The question was which of 16 crystals that contain cadmium has a minimum direct gap of 2.569 eV, within 0.200 eV. The minimum direct gap was calculated with PBE0@PBE in GPAW, for one candidate at a time. Structural relaxation had been carried out beforehand with PBEsol. The candidates are listed below together with their mean atomic mass, known from before.

| candidate | structure | mean atomic mass (u) |
|---|---|---|
| MgCd2S3 | P3m1 | 57.55 |
| Cd6Te5Se | P3m1 | 115.95 |
| Zn2CdS3 | P3m1 | 56.56 |
| Zn2CdO3 | P6_3mc | 48.53 |
| CdPbSe2O6 | Pm | 57.35 |
| MgCdS2 | P3m1 | 50.21 |
| CdTe | wurtzite | 120.00 |
| Zn3CdO4 | Pm | 46.57 |
| ZnCd3Se4 | P3m1 | 89.81 |
| Mg2Cd4Te5Se | Pmm2 | 101.27 |
| Na2CdSnSe4 | C2/m | 74.12 |
| ZnCdTeSe | R3m | 96.09 |
| Ba2CdWO6 | Fm-3m | 66.69 |
| CdTeO4 | Pmn2_1 | 50.67 |
| MgCdHF3 | Cmcm | 32.45 |
| ZnCd3Te4 | P-43m | 114.13 |

Among crystals that contain cadmium, earlier results indicate that the minimum direct gap is mostly smaller where the mean atomic mass is higher. This served as a guide in the search.

The first candidate taken was Cd6Te5Se, and its minimum direct gap came out as 1.913 eV.

Too low a result was obtained, and the next candidate, Mg2Cd4Te5Se, was picked for its lower mean atomic mass of 101.27 u. Its result is 2.586 eV.

This lies within the tolerance, and the search was stopped after two runs, with this crystal as the result.